The question is which of 13 aluminium-doped crystals that contain oxygen has a change in volume per atom of 2.52 %. A tolerance of 0.10 % is allowed. Each candidate is calculated one at a time with r2SCAN+rVV10 in the unnamed plane-wave code.

Each candidate's distance to the site's neighbours was calculated before. The values are listed here.

```
candidate   crystal structure                      defect  mean distance to neighbours (Å)
Cd2SnO4                  Pbam  Al-doped, cell of 28 atoms                             1.95
Li2GeO3                Cmc2_1  Al-doped, cell of 36 atoms                             1.75
MgZnGeSnO6                 R3  Al-doped, cell of 40 atoms                             1.87
PbO2                     Pbcn  Al-doped, cell of 24 atoms                             1.94
GaAgO2                 Pna2_1  Al-doped, cell of 32 atoms                             1.76
Pt2Bi2O7                Fd-3m  Al-doped, cell of 44 atoms                             1.95
LiNbO3                    R3c  Al-doped, cell of 40 atoms                             1.92
Y2ZnNiO6                  R-3  Al-doped, cell of 40 atoms                             1.90
Y2CN2O2              P6_3/mmc  Al-doped, cell of 42 atoms                             1.69
LaGaO3                   R-3c  Al-doped, cell of 40 atoms                             1.91
In2SiGeO7                  Cm  Al-doped, cell of 44 atoms                             1.77
Mg3ZnO4                 Pm-3m  Al-doped, cell of 64 atoms                             1.94
ScGa2InO6                  R3  Al-doped, cell of 40 atoms                             1.97
```

The choice rests on earlier results for aluminium-doped crystals that contain oxygen. There, a larger distance to the site's neighbours mostly comes with a smaller change in volume per atom.

The first candidate is Al-doped MgZnGeSnO6. Its change in volume per atom comes out as -0.31 %. The result lies below the target. So we move to a smaller distance to the site's neighbours. Al-doped Y2CN2O2, with 1.69 Å, gives 2.59 %. This crystal fits. The search is complete after two runs.